Target: density of TiMoN2 (P6_3/mmc) equal to 7.31 g/cm³ within 0.02 g/cm³, varying biaxial strain in the (0001) plane. Method PBE, code VASP. Only -3, -2, -1 and 0 % can be run, and nothing in between.

First run, at -3 %: 7.54 g/cm³. The value so far is too high. Since stretching a crystal usually lowers its density, the next setting to try is -2 %, which gives 7.42 g/cm³. From a linear estimate the target lies at about -1.1 %, so next is -1 %, the closest available. It gives 7.30 g/cm³. So -1 % is the answer, giving 7.30 g/cm³ against a target of 7.31 g/cm³, after three runs.